Finding a crystal with a given volume per atom among crystals of space group P3m1

Using VASP with r2SCAN, we calculate the volume per atom of 12 crystals of space group P3m1 one at a time, until one reaches 11.162 Å³ within 0.600 Å³.

Each candidate's mean atomic mass is known beforehand and given below.

| candidate | mean atomic mass (u) |
|---|---|
| Si7Ge3Sn2 | 54.33 |
| Hf3Mo3C2N4 | 75.28 |
| Al6Sb3As2P | 59.00 |
| Ga3AlAs4 | 66.98 |
| Zn3Te2S | 80.57 |
| AlGa4InP6 | 50.54 |
| ScGaN2 | 35.67 |
| Si7SnC8 | 25.71 |
| Al5GaSb3As3 | 66.22 |
| Ti2Cu3Ag | 65.71 |
| B3AsN2 | 22.56 |
| HgPb2TeS2 | 134.45 |

Guiding the search is a trend seen earlier in crystals of space group P3m1, whose members with a higher mean atomic mass mostly show a larger volume per atom.

First up is AlGa4InP6: 21.160 Å³. Above target, so we choose a lower mean atomic mass. Si7SnC8 (25.71 u) gives 10.998 Å³. With this result, the crystal that was looked for is found after two runs.